The volume per atom of Zr2Hf2C3N (R-3m) as a function of biaxial strain in the (0001) plane

For Zr2Hf2C3N (R-3m), the volume per atom depends on the biaxial strain in the (0001) plane. We look for the setting that gives 12.09 Å³, within 0.03 Å³, using SevenNet-l3i5 in SevenNet. The choice is restricted. Runs are possible at -3.6, -2.4, -1.2 and 0 %, and not at values in between.

A first calculation at 0 % gives 12.71 Å³.
Here the result is too high. Since stretching a crystal usually gives it more volume, we can tell where to look rather than guess. The next run uses -1.2 %, and it yields 12.51 Å³.
Drawing a straight line through the last two results, we expect the target near -3.7 %. We run at -3.6 %, the closest setting available, and obtain 12.11 Å³.
That is close enough to 12.09 Å³, and we can stop here.